### Crystals that contain silicon screened by bulk modulus

Which of 10 crystals that contain silicon has a bulk modulus of 29.96 GPa, within 6.00 GPa? We calculate the bulk modulus with PET-OMAD-S in UPET, one candidate at a time.

The following table collects the formation energy of the candidates, as obtained in earlier calculations.

| candidate | formation energy (eV/atom) |
|---|---|
| Si5Ge (I-4m2) | 0.00 |
| Si3Ge9Sn4 (P3m1) | 0.07 |
| V2SiGe (Pmmm) | −0.26 |
| HfSiGeN4 (Pm) | −0.94 |
| Ti3Nb3Si4 (Amm2) | −0.82 |
| ZrSi4GeN8 (F-43m) | −0.96 |
| SiSn2Pb5 (R3m) | 0.26 |
| Si5Ge3Sn4 (Cm) | 0.17 |
| ZrPtSi2 (Pmc2_1) | −0.68 |
| TaPdSi (Pnma) | −0.69 |

For crystals that contain silicon, earlier results suggest that the bulk modulus is mostly lower where the formation energy is higher. We use this as a guide. We start with Si3Ge9Sn4, which gives 58.03 GPa. The result lies above the target, so we pick SiSn2Pb5, whose formation energy of 0.26 eV/atom is higher. Its result is 33.21 GPa. That is within the tolerance, so the search ends with this crystal.